Finding the pressure that gives Ta2O5 (C2/m) a target density

We want to find the pressure at which Ta2O5 (C2/m) has a density of 7.967 g/cm³, give or take 0.040 g/cm³. The runs use PET-OMAD-S in UPET 0.3.1. Only the following settings are available for runs: 0, 3, 6 and 12 GPa.

To begin, we calculate at 0 GPa. The result is 5.784 g/cm³. So far the value is too low, and pressure raises the density. That points to 6 GPa as the next setting, and it gives 8.062 g/cm³. With the target bracketed by 0 GPa and 6 GPa, we pick 3 GPa from the range between them and obtain 7.958 g/cm³. Since the value is within the tolerance, the workflow stops at this point.